Solution: choosing the biaxial strain in the (110) plane that gives RbLaTa2O7 (P4/mmm) its wanted density

For RbLaTa2O7 (P4/mmm), find the biaxial strain in the (110) plane at which the density comes to 6.66 g/cm³ within 0.01 g/cm³. Each run is a calculation with r2SCAN in VASP. At settings other than 0, +1, +2 and +3 %, no runs are possible.

To begin, 0 % is tried, giving 6.85 g/cm³. Here the value is too high. It is known that stretching a crystal usually lowers its density, so +2 % is chosen next. The run gives 6.66 g/cm³. Since this lies within the tolerance of the target value, no further runs are needed.